Screening crystals that contain lithium for a given effective hole mass

The aim is to find, among 11 crystals that contain lithium, one with an effective hole mass of 0.54 mₑ (tolerance 0.03 mₑ). Each candidate is calculated in turn with TASK in GPAW 26.7.0. All crystal structures had been relaxed with PBEsol before these calculations. Each candidate's minimum direct gap, from earlier calculations:

```
candidate         structure  minimum direct gap (eV)
LiHS                 Pmc2_1                      4.9
NaLiS2                 P3m1                      2.1
Li8TiO6                 R-3                      4.4
Li3P               P6_3/mmc                      3.2
KLiCdTe2              I-4m2                      2.8
Li3As              P6_3/mmc                      3.2
KLiMgTe2              I-4m2                      4.1
Li8HfO6                 R-3                      7.3
LiNbS2             P6_3/mmc                      1.8
Li3N               P6_3/mmc                      3.5
LiPbBr3    cubic perovskite                      2.7
```

For crystals that contain lithium, earlier results mostly pair a larger minimum direct gap with a larger effective hole mass, and this guides the search.

Starting with LiHS, the effective hole mass comes out as 1.16 mₑ.

Since the value is too high, we pick LiPbBr3 with its smaller minimum direct gap (2.7 eV) and obtain 0.18 mₑ.

By a straight line through the last two results, the target lies at a minimum direct gap of about 3.5 eV. The closest remaining crystal, Li3N (3.5 eV), gives 1.25 mₑ.

Above the target, hence KLiCdTe2 next, whose minimum direct gap of 2.8 eV is smaller. Result: 0.53 mₑ.

The result is within tolerance, so this is the crystal sought, and the search ends after four runs.